Finding a target density among crystals of space group P4/mmm

Which of 12 crystals of space group P4/mmm has a density of 6.403 g/cm³, within 0.200 g/cm³? We calculate the density for one candidate at a time, with r2SCAN in the unnamed plane-wave code. The mean atomic mass is already known for every candidate. The table lists it.

```
candidate    mean atomic mass (u)
Ce3ZrO8                      53.3
Al5Ni2Cu3                    44.3
Al4GaCu5                     49.5
HfTaC2                       95.9
In4NiPd                     104.1
LaMg2TaO6                    46.4
NaCa2Nb3O10                  33.9
SrCaS2                       48.0
SrLiO2                       31.6
TiAlN2                       25.7
SrAl2SnO6                    35.6
Lu5Y2GaN8                    77.2
```

Earlier results hold a useful hint for crystals of space group P4/mmm. Those with a higher mean atomic mass tend to have a higher density. So the mean atomic mass guides the search.

First we calculate TiAlN2. Its density is 4.743 g/cm³. Too low. We need a higher mean atomic mass, so we take Al5Ni2Cu3 (44.3 u). It gives 5.919 g/cm³. The straight line through the last two results reaches the target at a mean atomic mass of about 52.0 u, and Ce3ZrO8 (53.3 u) is closest among those left. It gives 6.930 g/cm³. Linear estimate puts the mean atomic mass at about 48.6 u, so SrCaS2 (48.0 u) is next. It gives 3.127 g/cm³. A linear estimate through the two most recent results gives a mean atomic mass of about 52.6 u. Of the candidates still available, Al4GaCu5 lies nearest at 49.5 u, and its result is 6.278 g/cm³. Al4GaCu5 meets the target with 6.278 g/cm³. The search took five runs.